Search among crystals of space group P4/nmm for a chosen density

The aim is to find, among 10 crystals of space group P4/nmm, a crystal whose density is 8.8 g/cm³ to within 0.2 g/cm³. The density was computed with r2SCAN in the unnamed code, one candidate at a time. The mean atomic mass of every candidate is known in advance and is listed below.

```
candidate   mean atomic mass (u)
HfTiGe                       100
BaSrZrSnO6                    53
Cr4AlGa                       51
BaSrHfSnO6                    62
ZrNiGe2                       74
HfSiSe                        95
HfAg                         143
SrCuTeF                       74
YNiBC                         43
ZrTaC2                        74
```

Among crystals of space group P4/nmm, a higher mean atomic mass mostly goes with a higher density, according to earlier results. This guides which candidate to try next. The first candidate is Cr4AlGa, whose density comes out as 6.9 g/cm³. Too low a value calls for a higher mean atomic mass. The next candidate is ZrNiGe2, at 74 u, and it gives 7.6 g/cm³. This is below the target, so we turned to HfSiSe, whose mean atomic mass of 95 u is higher. Its result is 8.7 g/cm³. This crystal satisfies the target of 8.8 g/cm³, which ends the search.